To find the share of Y replaced by La at which Y3ScO6 (R3) has a density of 4.8 g/cm³ (within 0.1 g/cm³), I did a series of PBE runs with Quantum ESPRESSO. Bear in mind that the only settings available for runs are 0, 33.3, 66.7 and 100 %.

I started at 66.7 %, which gave 5.7 g/cm³. That is above the target. To see which way the value moves, a second run was needed, and at 100 % it gave 5.8 g/cm³.

The result got worse rather than better, so I tried the opposite direction with a run at 0 %, which gave 4.8 g/cm³. That falls within the tolerance, so no further runs were needed.